The task in this exercise is to find the pressure that brings the lattice parameter a of HfPbO3 (cubic perovskite) to 4.03 Å, to within 0.01 Å, using PET-OMAD-S as implemented in UPET 0.3.1. Calculations are available only at the following settings: 0, 3, 6 and 12 GPa.

The first run, at 0 GPa, gives 4.11 Å.

The value so far is too high. Because pressure usually shortens the lattice parameters, the next setting should lie on the side this indicates, so we try 3 GPa. It gives 4.09 Å.

The linear estimate from the last two runs is about 12.0 GPa. Taking the nearest setting, 12 GPa, we find 4.03 Å.

With this result inside the tolerance, the search ends after three runs.

The table below lists every run described above, in the order in which it was made.

| pressure (GPa) | a (Å) |
|---|---|
| 0 | 4.11 |
| 3 | 4.09 |
| 12 | 4.03 |